Volume per atom as a selection criterion for crystals of two elements

This section describes a search among 15 crystals of two elements for a volume per atom of 8.2 Å³, with a tolerance of 1.0 Å³. Calculations are performed with revTPSS in VASP, one candidate at a time. Known values of the mean atomic mass for the candidates are collected in the table below.

| candidate | structure | mean atomic mass (u) |
|---|---|---|
| MnPd | CsCl type | 81 |
| FeB | I4_1/amd | 33 |
| Cu3Pt | I4/mmm | 96 |
| WSi2 | I4/mmm | 80 |
| ZrTe | zinc blende | 109 |
| NbAu2 | P6/mmm | 162 |
| Fe3As | Pm-3n | 61 |
| CuSe | zinc blende | 71 |
| ScN | zinc blende | 29 |
| SnO2 | P4_2/mnm | 50 |
| InPt7 | Fm-3m | 185 |
| Ca2Bi | I4/mmm | 96 |
| SiO2 | P3_221 | 20 |
| CrB4 | Pnnm | 19 |
| SiGe | Cm | 50 |

In earlier results for crystals of two elements, the volume per atom is mostly larger when the mean atomic mass is higher. The selection of candidates is based on this. A first calculation is made for SiO2, yielding 13.2 Å³. This result is above the target, so a crystal with a lower mean atomic mass is taken next: CrB4, whose mean atomic mass is 19 u. It gives 7.2 Å³. The target is thereby met within the tolerance, and this crystal is taken as the one looked for.